### Which of the crystals that contain tantalum has the wanted bulk modulus?

Here the question is which of 11 crystals that contain tantalum has a bulk modulus of 231.3 GPa, within 6.0 GPa. To answer it, I calculate the bulk modulus with PET-OMAD-S in UPET, one crystal at a time.

From earlier calculations I already know the formation energy of each candidate:

| candidate | structure | formation energy (eV/atom) |
|---|---|---|
| TaNb2Ru3 | P4/mmm | −0.2237 |
| TaP | I4_1md | −1.0301 |
| TaNb4C5 | P-6m2 | −0.2543 |
| Ta2NbGe6 | C222 | −0.3659 |
| TaWMoN3 | P3m1 | −0.7337 |
| TaW2Si6 | Fmmm | −0.4551 |
| TaNbCN | R-3m | −0.9733 |
| Ti2TaBi | P4/mmm | −0.1100 |
| TiTaSi2 | P-6m2 | −0.4671 |
| TaNbSb2 | P1 | −0.1263 |
| Ta2C | CdI2 type | −0.6494 |

Within crystals that contain tantalum, the earlier data show that a higher formation energy usually means a lower bulk modulus. This guides which crystal I look at next. For TaW2Si6, the first crystal I calculate, the result is 201.1 GPa. The result lies below the target. Next I take Ta2C, with a lower formation energy of −0.6494 eV/atom, and obtain 232.3 GPa. This crystal meets the requirement, so no further candidates need to be checked.